Runs with PET-OMAD-S in UPET 0.3.1 are used to find the biaxial strain in its plane at which BiSbTe2Se (single layer) has a mean nearest-neighbour distance of 3.022 Å, to within 0.002 Å. Calculations are available only at the following settings: -3, -1.5, 0, +1.5 and +3 %.

The search begins at 0 %, which gives 2.996 Å.

The next run uses +3 % and gives 3.021 Å. This choice follows from the value so far being too low, since stretching a crystal usually moves its atoms apart.

As this falls within the tolerance, the search is complete.